Finding, among sheets that contain tin, a crystal that meets a required electron affinity

This section follows a search among 12 sheets that contain tin for an electron affinity of 3.50 eV, within 0.10 eV, in which the candidates are calculated one at a time with PBE+D3(BJ) in Quantum ESPRESSO. The band gap of each candidate is already known from earlier calculations and is listed in the following table.

```
candidate                           form  band gap (eV)
Na2SnH6O6                       2 layers          3.676
SnSe2      parallel, Se over a deeper Se          0.620
GeSn3S8                         2 layers          1.135
GeSnS4                      single layer          0.981
Mg2SnBr6                        2 layers          2.784
BaSnF4                      single layer          4.157
SnS2                 parallel, S over Sn          1.338
ZnSnBr6                         2 layers          1.881
SnO2                            3 layers          2.071
SiSn3S8                         2 layers          1.191
Sn2BrN                      single layer          0.521
GeSnSe4                         2 layers          0.000
```

Earlier results for sheets that contain tin show that those with a larger band gap mostly have a smaller electron affinity. This guides the choice among the candidates.

For the first candidate, SnS2, the electron affinity is found to be 5.40 eV. As the last result is too high, we move to Na2SnH6O6, whose band gap is larger at 3.676 eV, and obtain 2.10 eV. A straight line through the last two results puts the target at a band gap of about 2.684 eV. Of the candidates left, Mg2SnBr6 comes nearest, with 2.784 eV, and it gives 3.44 eV. This meets the target 3.50 eV within the tolerance, and the search among the crystals concludes after three runs.